# Screening crystals of four elements for a target band gap

The target was a band gap of 1.3 eV, within 0.1 eV. The candidates were 12 crystals of four elements. I calculated one at a time, with PBEsol in Quantum ESPRESSO 7.5.

From earlier calculations, the candidates have the following formation energies.

\begin{tabular}{lr}
\hline
candidate & formation energy (eV/atom) \\
\hline
ZnGa4CdO8 (F-43m) & -1.78 \\
Zr2HfTiS8 (Amm2) & -1.43 \\
GaInB2N4 (I-4) & -0.57 \\
GaInAg2O4 (P2/m) & -1.17 \\
Al2In3Sb3As2 (R3m) & -0.11 \\
AlGaInAs3 (Imm2) & -0.30 \\
Cu2HgGeS4 (I-42m) & -0.34 \\
ZrTaPC (P4/mmm) & -0.56 \\
FePdAs2Se2 (P2\_1) & -0.40 \\
Ba2ZnB2O6 (R-3m) & -2.56 \\
Zn4SiSnO8 (C2/m) & -1.77 \\
IrRuWMo (Pmmm) & -0.14 \\
\hline
\end{tabular}

Earlier results help here. For crystals of four elements, those with a higher formation energy mostly show a smaller band gap. So the formation energy guides the search.

The first candidate was AlGaInAs3. Its band gap came out at 0.4 eV.

That falls short. A crystal with a lower formation energy should help, so I ran GaInAg2O4, whose formation energy is -1.17 eV/atom. It gave 0.3 eV.

The result for GaInAg2O4 moved away from the target, against the rule of thumb. So formation energy isn't all that counts. I carried on with the search. Since the value fell short of the target, Zn4SiSnO8, with a lower formation energy of -1.77 eV/atom, was calculated next, yielding 1.3 eV.

This one fits, so I stopped here.